This page records a search among 11 crystals that contain cobalt for a density of 9.09 g/cm³, within 0.10 g/cm³. Each candidate is calculated in turn with PBE in VASP 6.6.1. The table below gives the known mean atomic mass of every candidate.

| candidate | structure | mean atomic mass (u) |
|---|---|---|
| ZnFeCo2 | P4/mmm | 59.77 |
| CoNiIr2Ru4 | Pmmn | 113.29 |
| Ti3CoSi3Ge | Pm | 44.93 |
| FeCo2Ni | Cmmm | 58.10 |
| CoNiB2 | Amm2 | 34.81 |
| FeCoB | Fmmm | 41.86 |
| MnFe3Co2 | P4/mmm | 56.72 |
| Mn4FeCo4Ni4Cu3 | I4mm | 58.55 |
| AlInCoCu | P4mm | 66.07 |
| CoNiPd | P-6m2 | 74.68 |
| VCo2MoSi2 | Fmm2 | 53.49 |

Earlier results for crystals that contain cobalt show that those with a higher mean atomic mass mostly have a higher density. This was used to guide the choice of candidates. The first candidate is Ti3CoSi3Ge, for which 5.15 g/cm³ is obtained. Since the value is too low, a higher mean atomic mass is looked for. CoNiPd (74.68 u) is chosen and gives 9.79 g/cm³. The linear estimate from the last two results is a mean atomic mass of about 70.19 u. The remaining candidate nearest to that is AlInCoCu, at 66.07 u, and it gave 7.61 g/cm³. Search outcome: no match. According to the guiding rule and the values computed so far, the wanted crystal should have a mean atomic mass in the range 66.07 u to 74.68 u. No candidate left untested falls within this range. The closest value, 9.79 g/cm³, was given by CoNiPd.